This entry looks for a formation energy of -0.87 eV/atom, to within 0.04 eV/atom, among 11 crystals of space group P-62m, calculating one candidate at a time with LAK in VASP. Earlier calculations already give the volume per atom of every candidate, listed below.

| candidate | volume per atom (Å³) |
|---|---|
| NaO | 11.95 |
| Zr6FeTe2 | 21.96 |
| Zr6FeS2 | 19.08 |
| ThK2F6 | 15.70 |
| HfRhGe | 16.85 |
| Al2Pd | 15.32 |
| HfRhSi | 16.00 |
| Al2Ir | 14.54 |
| YAlNi | 18.70 |
| HfAlNi | 15.85 |
| ScTa5 | 20.13 |

Guiding the choice: in earlier results for crystals of space group P-62m, those with a larger volume per atom mostly had a higher formation energy.

Starting with YAlNi, the result is -0.54 eV/atom.

Above target, so the next pick is HfRhGe, whose volume per atom, 16.85 Å³, is smaller. Result: -0.87 eV/atom.

Found it. This crystal meets the tolerance after two runs.